Volume per atom of ZrSO (P4/nmm) as a function of biaxial strain in the (110) plane

The biaxial strain in the (110) plane is varied until the volume per atom of ZrSO (P4/nmm) equals 13.357 Å³ to within 0.030 Å³. Each run is a calculation with r2SCAN in VASP. The set of admissible settings is restricted to -3.6, -2.4, -1.2 and 0 %.

An initial calculation at 0 % yields 13.780 Å³.

At this stage the result is too high. It is known that stretching a crystal usually gives it more volume. The search therefore moves to -2.4 %, where the calculated value is 13.368 Å³. As this lies within the tolerance, the search terminates here.